The aim is to find, among 12 films with (110) faces, a crystal whose minimum direct gap is 3.02 eV to within 0.20 eV. Candidates were calculated one after another using PBEsol in the unnamed plane-wave code.

Earlier calculations provide the mean nearest-neighbour distance for every candidate, as given in the following table.

| candidate | crystal structure | film | mean nearest-neighbour distance (Å) |
|---|---|---|---|
| CuI(110) | zinc blende | 19.0 Å | 2.544 |
| Na2PS3(110) | C2/m | 16.7 Å | 2.291 |
| Mg2V2O7(110) | C2/m | 10.1 Å | 1.767 |
| InAs(110) | – | 11 Å, As at the surface | 2.622 |
| Ga3AsN2(110) | Cmc2_1 | 10.3 Å | 2.012 |
| Cd2Ge2BiAs3(110) | – | 8 Å, Bi at the surface | 2.503 |
| HgTe(110) | zinc blende | 9.3 Å | 2.759 |
| LaNiBi(110) | half-Heusler | 9.4 Å | 2.636 |
| BeO(110) | P4_2/mnm | 4.9 Å | 1.538 |
| HfSiO4(110) | I4_1/amd | 11.6 Å | 1.716 |
| ScGa2N3(110) | – | 10 Å, Sc at the surface | 1.951 |
| YScInN3(110) | I4mm | 7.0 Å | 2.234 |

Earlier results for films with (110) faces show that those with a larger mean nearest-neighbour distance mostly have a smaller minimum direct gap. This tendency guides the choice of the next candidate.

For Ga3AsN2(110), the first candidate, the calculated minimum direct gap is 1.39 eV. To raise the result, a candidate with a smaller mean nearest-neighbour distance is needed. HfSiO4(110), at 1.716 Å, gives 4.58 eV. The last two results define a straight line. It reaches the target at a mean nearest-neighbour distance of about 1.861 Å. Among those left, ScGa2N3(110) is closest, at 1.951 Å, and gives 1.19 eV. Linear estimate from the last two points: target at a mean nearest-neighbour distance of about 1.824 Å. Closest remaining candidate: Mg2V2O7(110), at 1.767 Å. Result: 2.83 eV. This crystal meets the target within the tolerance and is the one sought.